Question: at which share of Te replaced by Se does the mean nearest-neighbour distance of GeSnSb4Te8 (single layer) come to 2.829 Å, within 0.009 Å? I answer it with PET-OMAD-S calculations in UPET 0.3.1. Only 0, 25, 50, 75 and 100 % can be computed, so I stay with those.

The first run, at 0 %, gives 2.984 Å.

Since the first run sat at an extreme setting and gave too high a value, only one direction is left to search. The next run used 50 %. It gave 2.855 Å.

The last step went the right way, only not far enough. At 100 % the result is 2.794 Å.

A straight line through the last two runs reaches the target at about 71 %. The nearest setting available is 75 %, which gives 2.832 Å.

This is close enough to 2.829 Å. The search ends after four runs.